**Finding the share of Te replaced by Se at which AlAgTe2 (I-42d) reaches a target electronic permittivity**

The aim is to find the share of Te replaced by Se at which AlAgTe2 (I-42d) has an electronic permittivity of 7.284, within 0.100. Each run is an r2SCAN calculation in the unnamed code. The available settings are 0, 50, 75 and 100 %, and runs at any other setting are not possible.

The search begins at 75 %, which gives 6.493. Since one run cannot show the direction, and the value is below the target, the next run is at 100 %. It yields 6.099. The direction was wrong. Going to the other side, at 50 %, gives 6.847. A straight line through the last two runs reaches the target at about 21 %. The nearest available setting is 0 %, which gives 7.582. 0 % and 50 % are adjacent and their results straddle 7.284. Neither is close enough. 0 % gives the smaller deviation, with 7.582. On a straight line, 7.284 would be reached at about 20 %.